The question was at which share of P replaced by Sb the lattice parameter a of LaP (rock salt) came to 6.258 Å, within 0.020 Å. This was answered by PET-OMAD-S calculations in UPET 0.3.1. Settings available for the runs: 0, 25, 50, 75 and 100 %. Nothing in between could be run.

First run at 100 %: 6.488 Å.

The result of the first run, made at an end of the range of settings, was too high. That left only the settings on one side. 50 % was tried next and gave 6.261 Å.

The result lay within the tolerance, so the search stopped there.